Calculations with PBEsol in VASP are used to track down the biaxial strain in the (0001) plane at which the volume per atom of K3Sb (P6_3/mmc) comes to 43.39 Å³, allowing a margin of 0.10 Å³. Because runs can only be performed at -1, 0, +1 and +2 %, the question comes down to choosing among these settings.

At 0 %, the opening run comes out at 41.93 Å³. So far the result is too low. Physics offers a guide here: stretching a crystal usually gives it more volume. Following that hint, the next run uses +1 % and yields 42.66 Å³. A straight line through the last two runs reaches the target at about +2.0 %. The nearest available setting is +2 %, which gives 43.41 Å³. With that, the target of 43.39 Å³ is met within the tolerance, and three runs turned out to be enough.